## The substitution energy of tellurium-doped crystals that contain sulfur: a search for a given value

Calculations with PBE+D3(BJ) in VASP were made, one candidate at a time, to find which of 8 tellurium-doped crystals that contain sulfur reached a substitution energy of 1.54 eV, within 0.03 eV.

Before the search, the change in volume per atom of every candidate was available from earlier work, and these values were tabulated as follows.

```
candidate  crystal structure                      defect  change in volume (%)
ZrS2               CdI2 type  Te-doped, cell of 27 atoms                   2.6
Sn4SeS7                   Cm  Te-doped, cell of 24 atoms                   2.9
Hf3SeS5                 P3m1  Te-doped, cell of 36 atoms                   2.1
Sb4Se3S3                  Pm  Te-doped, cell of 40 atoms                   1.0
W2SeS3                  P3m1  Te-doped, cell of 24 atoms                   3.1
NbW3S8                  Pmm2  Te-doped, cell of 24 atoms                   3.3
TaNbSe3S                P3m1  Te-doped, cell of 36 atoms                   0.9
Ga4Se3S                 P3m1  Te-doped, cell of 32 atoms                   1.6
```

The choice was guided by earlier results for tellurium-doped crystals that contain sulfur, in which a larger change in volume per atom mostly went with a higher substitution energy.

Starting with Te-doped TaNbSe3S, the substitution energy was found to be 0.77 eV. Since the result was too low, the next candidate was chosen with a larger change in volume per atom. This was Te-doped ZrS2 (2.6 %), which gave 1.34 eV. From the last two results, a straight line suggested a change in volume per atom of about 3.2 %. Among those left, Te-doped NbW3S8 was nearest at 3.3 %, and its result was 1.55 eV. This crystal met the target within the tolerance, which concluded the search after three runs.